Which share of W replaced by Mo brings the density of AlWO4 (Cmmm) to a set value

For AlWO4 (Cmmm), the density is to be brought to 7.6 g/cm³, within 0.1 g/cm³, by choosing the share of W replaced by Mo. Calculations with PBEsol in VASP at different settings settle the question. Here the available settings are 0, 33.3, 66.7 and 100 %, and results exist for no others.

At 33.3 %, the first run gives a value of 6.8 g/cm³. Since the result is too low and a single point gives no direction, a second run at 0 % is needed. It yields 7.7 g/cm³. Since this lies within the tolerance of the target value, we stop here, having made two runs in total.